Among 14 crystals of space group P-6m2, one with a transverse speed of sound of 2.540 km/s to within 0.080 km/s was sought. Candidates were calculated one at a time with PBEsol in the unnamed code. For reference, the table below lists the volume per atom of all candidates, taken from earlier calculations.

| candidate | volume per atom (Å³) |
|---|---|
| LaLuO3 | 19.60 |
| In2Ni3Pd | 15.83 |
| AlCu6Rh | 11.97 |
| Mo2AlC | 12.88 |
| BaAlGa | 28.82 |
| Ba2Ag2BiAs | 29.42 |
| HfAlWC | 14.43 |
| Ca3SiTe | 29.16 |
| ZrHf3N4 | 11.51 |
| ZrHfN2 | 11.60 |
| W2P3 | 15.37 |
| TiAlWC | 13.19 |
| ZrAlWC | 14.74 |
| InCuAg2 | 16.95 |

In earlier results for crystals of space group P-6m2, a larger volume per atom usually came with a lower transverse speed of sound. Candidates were selected with this in mind. The first candidate is Ca3SiTe, with a calculated transverse speed of sound of 2.268 km/s. Since the value is below the target, the next choice is BaAlGa, whose volume per atom is smaller at 28.82 Å³. The result is 2.392 km/s. Below target. Next is LaLuO3, chosen for its smaller volume per atom (19.60 Å³), with the result 2.531 km/s. This matches 2.540 km/s within the tolerance, and the search ends with this crystal.